The question for Cr2O3 (R-3c) is this: at which biaxial strain in the (11-20) plane does its mean nearest-neighbour distance come to 1.947 Å, within 0.001 Å? Calculations with rigid-ion Morse in LAMMPS will tell us. In answering this, we are restricted to the settings at which a run can be made, namely -0.5, 0, +0.5 and +1 %.

Our first run is made at +0.5 % and returns 1.945 Å.

We know that stretching a crystal usually moves its atoms apart. With the current value too low, this points us toward +1 %, and the run there gives 1.947 Å.

This meets the target of 1.947 Å within the tolerance, which brings the search to an end.